The question here is at which biaxial strain in the (010) plane the in-plane stress of HfTiO4 (P2_1/m) reaches 5.395 GPa, within 0.600 GPa. Calculations with PBE in VASP 6.6.1 are used to answer it. Within this work, runs are possible at -2.4, -1.2, +1.2 and +2.4 % and at no other settings.

A first run is made at -1.2 % and gives -2.972 GPa.

It is known that more stretching needs more tensile stress. With the present value too low, the next run therefore uses +2.4 %, which yields 5.338 GPa. Since this result is close enough to the target of 5.395 GPa, the search ends.